Using MS2 in GPAW, we look for the pressure that brings the lattice parameter a of MgZnSeS (P3m1) to 3.936 Å, within 0.006 Å. The answer has to come from a fixed set of settings, because runs are possible only at 0, 1.5, 3 and 6 GPa.

The first run, at 6 GPa, gives 3.879 Å. The last value is too low, and pressure usually shortens the lattice parameters. So we step to 1.5 GPa, where the calculation returns 3.964 Å.

The last two runs, joined by a straight line, put the target at about 3.0 GPa. We take 3 GPa as the nearest setting and find 3.933 Å. With this value inside the tolerance, the search is complete after three runs.